# Screening of crystals of space group C2/m for a given bulk modulus

The goal is a crystal with a bulk modulus of 258 GPa, within 8 GPa. The candidates are 8 crystals of space group C2/m. We compute them one after another with PET-OMat-S in UPET 0.3.1. Earlier calculations give the mean nearest-neighbour distance of each candidate, as listed below.

```
candidate  mean nearest-neighbour distance (Å)
Sc5InN6                                  2.240
MnFeCo2                                  2.453
KLaAl8                                   2.789
Fe2Ni4Pt3                                2.579
TaV2CrC4                                 2.064
Hf2Ti5N7                                 2.147
FeNi4Pd2                                 2.504
Ge5Pb                                    2.546
```

Earlier results for crystals of space group C2/m show that a larger mean nearest-neighbour distance mostly goes with a lower bulk modulus. This trend guides the choice of candidates. Sc5InN6 is calculated first. The result is 187 GPa. The value lies below the target, so we move to a smaller mean nearest-neighbour distance. TaV2CrC4 has 2.064 Å and gives 251 GPa. The search is complete after two runs, as this crystal meets the target within the tolerance.